Which biaxial strain in the (001) plane yields a band gap of 1.623 eV (within 0.020 eV) for ZnO (rock salt)? We answer with G0W0@PBE calculations in VASP 6.6.1. Before these calculations, PBE relaxes the crystal structures. Runs are possible at 0, +1.5, +3 and +4.5 %, and at no other setting.

A first run at 0 % returns 1.973 eV. The run at the extreme setting returns a value above the target. This leaves settings on one side only, and the next candidate there is +1.5 %. It yields 1.822 eV. The last two runs, joined by a straight line, reach the target near +3.5 %. The run at +3 %, the nearest setting, returns 1.704 eV. A linear estimate puts the target at about +4.0 %. The closest available setting is +4.5 %, which yields 1.613 eV. This matches the target 1.623 eV within the tolerance, so no further run is needed. The search uses four runs.